optB88-vdW calculations in CP2K 2026.2, one candidate at a time, are used to find which of 11 films with (11-20) faces reaches an ionisation energy of 4.4 eV within 0.1 eV. The underlying crystal structures were obtained by relaxation with PBE.

Each candidate's band gap, taken from earlier calculations, is listed in the table.

```
candidate,crystal structure,film,band gap (eV)
HfAlN2F(11-20),P-6m2,8.3 Å,0.4
AlGaB2N4(11-20),P3m1,4.3 Å,1.5
Ga2PN(11-20),R3m,7.1 Å,0.9
Al3Ga2SbAs4(11-20),R3m,8.2 Å,1.0
Cd2TeSe(11-20),P3m1,4.5 Å,2.2
Sc3InN4(11-20),R-3m,8.1 Å,0.5
TiSiC2(11-20),P6_3mc,6.4 Å,0.7
Pb2SeS(11-20),R-3m,4.3 Å,1.7
B2PN(11-20),P3m1,8.7 Å,1.0
AlGaIn2N4(11-20),P3m1,8.4 Å,0.7
Al4GaSbAs4(11-20),R3m,8.3 Å,1.1
```

Earlier results for films with (11-20) faces show that a larger band gap mostly goes with a higher ionisation energy, which guides the choice. First, B2PN(11-20) is calculated: 5.0 eV. This is too high, so a crystal with a smaller band gap follows: HfAlN2F(11-20) (0.4 eV), giving 4.2 eV. Too low. A larger band gap is needed, so Sc3InN4(11-20) (band gap 0.5 eV) is calculated, giving 4.1 eV. Sc3InN4(11-20) departs from the expected trend, moving away from the target. Factors beyond the band gap matter, and the search continues. To raise the result, the next candidate has a larger band gap: TiSiC2(11-20) at 0.7 eV, yielding 4.4 eV. This is the crystal sought, found after four runs.